## Exercise: adjusting the biaxial strain in the (100) plane to set the strain normal to the plane of TiTaSi4 (P2/c)

For TiTaSi4 (P2/c), which biaxial strain in the (100) plane gives a strain normal to the plane of -0.369 %, to within 0.070 %? Calculations with r2SCAN, run in the unnamed plane-wave code, will tell us. Calculations are possible at -1.5, -0.75, +0.75 and +1.5 %, but not at any setting in between.

The first calculation is made at -0.75 % and gives 0.336 %. Our value is too high. It is known that a crystal that is stretched in a plane usually gets thinner across it, so the search continues with +0.75 %. This gives -0.334 %. As this falls within the tolerance, we stop the search, having made two runs in total.